### The minimum direct gap of crystals that contain scandium and the search for a target value

Search over 10 crystals that contain scandium for a minimum direct gap of 3.443 eV within 0.090 eV. Method: SCAN in VASP, one candidate per run. Each candidate's mean nearest-neighbour distance, taken from earlier calculations, is listed below.

<table>
<tr><th>candidate</th><th>structure</th><th>mean nearest-neighbour distance (Å)</th></tr>
<tr><td>Sc3GaN4</td><td>R-3m</td><td>2.2061</td></tr>
<tr><td>ScAl6GaN8</td><td>C2/m</td><td>2.0048</td></tr>
<tr><td>ScAuTe2</td><td>R-3m</td><td>2.6246</td></tr>
<tr><td>ScAlGaN3</td><td>I4mm</td><td>2.0239</td></tr>
<tr><td>ScAl2GaN4</td><td>P4/mmm</td><td>2.0361</td></tr>
<tr><td>Ca2ScTaO6</td><td>Pmm2</td><td>2.0223</td></tr>
<tr><td>ScAlBi2O6</td><td>R3</td><td>2.0128</td></tr>
<tr><td>Ba2ScTaO6</td><td>Pmm2</td><td>2.1485</td></tr>
<tr><td>MgSc2O4</td><td>spinel</td><td>2.0484</td></tr>
<tr><td>ScN</td><td>rock salt</td><td>2.2468</td></tr>
</table>

In earlier results for crystals that contain scandium, mean nearest-neighbour distances and minimum direct gaps mostly move in opposite directions, a larger mean nearest-neighbour distance going with a smaller minimum direct gap. This guides the choice.

Start with Ba2ScTaO6: 2.028 eV. Below the target, so a smaller mean nearest-neighbour distance is needed: ScAl6GaN8, at 2.0048 Å, gives 3.409 eV. This matches 3.443 eV within the tolerance, so this crystal is the one looked for.